Determining the biaxial strain in the (001) plane needed for a given volume per atom of La3Ni4Si4 (Immm)

In this example we ask at which biaxial strain in the (001) plane the volume per atom of La3Ni4Si4 (Immm) reaches 17.76 Å³, within 0.02 Å³. We answer the question with calculations using PBEsol in VASP. It should be kept in mind that runs are possible at -1, -0.5, 0, +0.5 and +1 % and at no other settings.

To begin with, we try +0.5 %, and the result is 18.02 Å³. Our result is too high, and we use what is known to decide the next step. As stretching a crystal usually gives it more volume, the appropriate setting is 0 %. With it we obtain 17.94 Å³. A straight line through the last two results reaches the target at about −1.13 %. The nearest available setting is −1 %, which gives 17.76 Å³. The value agrees with the target of 17.76 Å³ within the tolerance, which concludes the search after three runs.